### A search among crystals that contain zinc for a given effective hole mass

Which of 8 crystals that contain zinc reaches an effective hole mass of 0.36 mₑ, within 0.02 mₑ? Each candidate is calculated in turn with SCAN in GPAW 26.7.0. All structures used here had previously been relaxed with PBEsol. The table below lists the band gap of every candidate, taken from earlier calculations.

```
candidate	structure	band gap (eV)
ZnCdHgTe3	P3m1	0.347
MgZnSe2	P3m1	2.184
ZnSiN2	P3m1	1.130
ZnCdHgSe3	P3m1	0.343
Zn3CdO4	P-43m	0.658
Zn3BeS4	P3m1	3.227
ZnSiN2	R3m	1.084
Zn4TeSeS2	P3m1	0.687
```

Since earlier results for crystals that contain zinc mostly pair a larger band gap with a larger effective hole mass, the search is steered accordingly. For MgZnSe2, the first candidate, the effective hole mass comes out as 0.40 mₑ. Since the result lies above the target, the next candidate should have a smaller band gap. The choice is ZnSiN2 (P3m1) (1.130 eV), giving 0.72 mₑ. Against expectation from the band gap, the result for ZnSiN2 (P3m1) lies further from the target. Further candidates follow. Since the result lies above the target, the next candidate should have a smaller band gap. The choice is ZnCdHgSe3 (0.343 eV), giving 0.11 mₑ. Drawn through the last two results, a straight line meets the target at a band gap of about 0.666 eV. Nearest among those left is Zn3CdO4, at 0.658 eV. It yields 0.37 mₑ. This is the crystal in question, and no further candidates need be examined.